Finding the number of layers that gives Zr2HfSe6 (R-3) the wanted band gap

The target is a band gap of 1.411 eV for Zr2HfSe6 (R-3), within 0.008 eV, and the setting to be found is the number of layers. All runs use HSE06@PBE in GPAW 26.7.0. The calculations were performed on crystal structures previously relaxed with r2SCAN+D3(BJ). Calculations can be run only at the following settings: 1, 2, 3 and 4 layers.

The search begins at 2 layers. The result is 1.319 eV.
The result is too low. To see which way to move, a second run is made at 3 layers, giving 1.284 eV.
The last step went the wrong way, so the next run is at 1 layer, on the other side. It gives 1.409 eV.
With this result inside the tolerance, the search for 1.411 eV is complete after three runs.